Sequential PET-OMat-S calculations in UPET are used to identify, among 14 crystals that contain boron, a crystal with a bulk modulus of 209.3 GPa within 7.0 GPa. For each candidate, the formation energy is available from earlier calculations and is given in the table below.

| candidate | formation energy (eV/atom) |
|---|---|
| ZrHf2BCN (Pm) | -1.147 |
| Sc3B5N8 (C2) | -1.141 |
| VMoB4 (P-6m2) | -0.522 |
| Ga5BP6 (P3m1) | -0.288 |
| Mg6Zn2BN (P4/mmm) | -0.042 |
| Al2In3BSb3P3 (P31m) | -0.116 |
| Ga3InBBi5 (R3m) | 0.291 |
| B4AsP3 (I-42m) | -0.311 |
| In5BP6 (Cm) | -0.143 |
| CoPd3B4 (Pm) | -0.052 |
| AlGaB2N4 (Pm) | -0.722 |
| Al2InB3As6 (Cm) | 0.083 |
| B3SbAsP (Imm2) | 0.083 |
| Nb4BP2N (P-3m1) | -0.836 |

For crystals that contain boron, a lower bulk modulus is mostly found together with a higher formation energy, according to earlier results. Candidates are chosen accordingly.

1. The search starts with Nb4BP2N: 200.1 GPa.
2. The result is too low. Next is a crystal with a lower formation energy: Sc3B5N8, with -1.141 eV/atom. It gives 110.6 GPa.
3. For Sc3B5N8, the deviation from the target increased against expectation. Formation energy alone does not determine the outcome. Since the value is too low, the next choice is ZrHf2BCN, whose formation energy of -1.147 eV/atom is lower. It yields 205.7 GPa.

The crystal therefore matches the target of 209.3 GPa within tolerance, after three runs.